The question was which of 14 crystals of two elements has a density of 9.582 g/cm³, within 0.300 g/cm³. We calculated the density for one candidate at a time with RPBE+D3 in GPAW. The candidates and their already known mean atomic masses were as follows.

```
candidate          mean atomic mass (u)
TiAs (P6_3/mmc)                   61.39
TaS2 (CdI2 type)                  81.69
MoSe2 (P6_3/mmc)                  84.63
SnS2 (CdI2 type)                  60.94
TiSe2 (CdI2 type)                 68.60
SnO2 (rutile)                     50.24
ZnO (wurtzite)                    40.69
TiO2 (P4_2/mnm)                   26.62
FePt (P4/mmm)                    125.46
SiC (P6_3mc)                      20.05
CdSe (wurtzite)                   95.69
PtSe2 (CdI2 type)                117.67
GaN (wurtzite)                    41.87
TiAu (WC type)                   122.42
```

The choice followed earlier results for crystals of two elements, in which a higher mean atomic mass was mostly accompanied by a higher density.

A first calculation for SiC gave 3.171 g/cm³.

The result fell short of the target, so we went to MoSe2, whose mean atomic mass of 84.63 u is higher. It gave 6.769 g/cm³.

The value was below the target. We moved to a higher mean atomic mass and took PtSe2 (117.67 u), which gave 9.775 g/cm³.

The result was within the tolerance, and the search ended with this crystal.